Which of 15 crystals of space group Pm has a Debye temperature of 269 K, within 10 K? The Debye temperature is calculated for one candidate at a time, with SevenNet-l3i5 in SevenNet. Values of the mean nearest-neighbour distance from earlier calculations are available for all candidates and are listed below.

| candidate | mean nearest-neighbour distance (Å) |
|---|---|
| Hf4W2C3N3 | 2.1830 |
| Si5Sn3 | 2.4688 |
| Al2Ga3InP6 | 2.3933 |
| HfGeSn2O8 | 2.0068 |
| Cr3FeCoMoB4 | 2.0374 |
| Mg3CdCu2Te6 | 2.7259 |
| ZrSi3Ge2C2 | 2.0204 |
| ZrNb2Pb3O9 | 2.1459 |
| In6SbAs3P2 | 2.6476 |
| Mg2ZnCdO4 | 2.0157 |
| HfTiRu2N2 | 2.0803 |
| Ba3SrZr4O12 | 2.2527 |
| Mg2Zn5CdO8 | 2.0099 |
| TiNiMo2Ge8 | 2.5760 |
| NiIr3Si3Ge | 2.4088 |

Since earlier results for crystals of space group Pm show that a larger mean nearest-neighbour distance mostly comes with a lower Debye temperature, the candidates are chosen with this in mind.

The calculation for HfTiRu2N2, the first candidate, yields 361 K. Too high. We move to a larger mean nearest-neighbour distance and take Ba3SrZr4O12, whose mean nearest-neighbour distance is 2.2527 Å. The result is 490 K. For Ba3SrZr4O12, the value moved away from the target, contrary to the rule of thumb. Evidently the mean nearest-neighbour distance does not decide the outcome alone, and the search goes on. Since the value lies above the target, Mg3CdCu2Te6 follows, with its larger mean nearest-neighbour distance of 2.7259 Å. It yields 163 K. A straight line through the last two results puts the target at a mean nearest-neighbour distance of about 2.5725 Å. Of the remaining candidates, TiNiMo2Ge8 comes nearest (2.5760 Å), and it gives 270 K. This crystal is therefore the one that was sought, and the search ends here.